What we set out to find was the pressure that brought the density of states near the Fermi level of InCoNi (P6_3/mmc) to 1.139 states/eV per atom within 0.008 states/eV per atom, using PBE calculations in SIESTA 5.4.2. Only the settings 0, 4, 8 and 12 GPa are admissible for the calculations.

At 0 GPa, the starting point, the calculation gave 1.305 states/eV per atom. That first run, at the outermost setting, gave a value that was too high. Nothing lay past it, so we went the other way to 8 GPa, and the result was 1.190 states/eV per atom.

From the last two runs, a linear estimate gave about 11.5 GPa. We could not run exactly there, so we took 12 GPa and got 1.141 states/eV per atom. So we had hit the target within the tolerance and stopped.